# Searching crystals that contain tantalum for a target Debye temperature

Among 12 crystals that contain tantalum, the crystal with a Debye temperature of 760 K, within 10 K, was searched for by calculating candidates individually with PET-OMAD-S in UPET.

The following table gives the known mean atomic mass of each candidate.

```
candidate,mean atomic mass (u)
Li2TaNbO6 (R-3),38.4
TaNbC2 (Imm2),74.5
TaAl2B6 (R-3m),33.3
Ta2Co (I4/mcm),140.3
Ta3Ga2 (P4/mbm),136.5
TaBiS2 (R-3m),113.5
TaCu (P4/mmm),122.2
ZrTa3C4 (Pm-3m),85.3
Ta2Pd5Ir5 (P2/m),154.6
Ta3VN4 (P-6m2),81.2
TaNbN2 (Imm2),75.5
TaNbC (P3m1),95.3
```

For crystals that contain tantalum, previous calculations indicate that those with a higher mean atomic mass mostly have a lower Debye temperature, and the next candidate was chosen on this basis.

The search started with Li2TaNbO6, yielding 580 K. To raise the value, a candidate with a lower mean atomic mass was selected. TaAl2B6, with 33.3 u, gave 753 K. This crystal thus satisfies the target of 760 K and concludes the search.